# Adjusting the biaxial strain in the (0001) plane to obtain the required volume per atom in Hf4TaC2N3 (R-3m)

For Hf4TaC2N3 (R-3m), the biaxial strain in the (0001) plane is sought at which the volume per atom equals 11.66 Å³ within 0.02 Å³. The search uses PET-OMAD-S as implemented in UPET 0.3.1. Only the settings 0, +0.8, +1.6 and +2.4 % are available for these runs.

The first run, at 0 %, gives 11.45 Å³. The value so far is too low. Since stretching a crystal usually gives it more volume, the next setting lies on the side this indicates, and +1.6 % gives 11.67 Å³. That lies within tolerance of the target of 11.66 Å³, and the search stops after two runs.